# Screening films with (010) faces for a target ionisation energy

One candidate at a time, the ionisation energy of 10 films with (010) faces is calculated with RPBE in GPAW until one lies within 0.090 eV of 6.588 eV. Before these calculations, all structures were relaxed with PBEsol.

Each candidate's band gap, known from earlier calculations, appears in the following table.

\begin{tabular}{lrrr}
\hline
candidate & crystal structure & film & band gap (eV) \\
\hline
BaCSNCl(010) & P2\_1/m & 6.9 Å & 3.8 \\
AlInAsP(010) & Cc & 8.2 Å & 1.4 \\
GeSnO4(010) & Cmmm & 6.6 Å & 1.4 \\
Ga4Sb2AsP(010) & Cm & 6.2 Å & 0.2 \\
AlInCu2O4(010) & C2/m & 4.6 Å & 0.4 \\
GaInN2(010) & Cm & 5.0 Å & 0.7 \\
AlGa2Sb3(010) & Imm2 & 13.0 Å & 0.6 \\
GaIn2As2P(010) & Cm & 8.3 Å & 1.2 \\
Ta2O5(010) & Cmmm & 19.5 Å & 0.8 \\
HfTiO4(010) & P2\_12\_12 & 5.1 Å & 3.0 \\
\hline
\end{tabular}

In earlier results for films with (010) faces, the ionisation energy is mostly higher where the band gap is larger. This is used to choose the next candidate. The first candidate is AlInAsP(010), with an ionisation energy of 5.155 eV. This is too low, so a crystal with a larger band gap is next: HfTiO4(010), with 3.0 eV. It gives 6.602 eV. Its value matches the target of 6.588 eV within the tolerance, so the search ends here.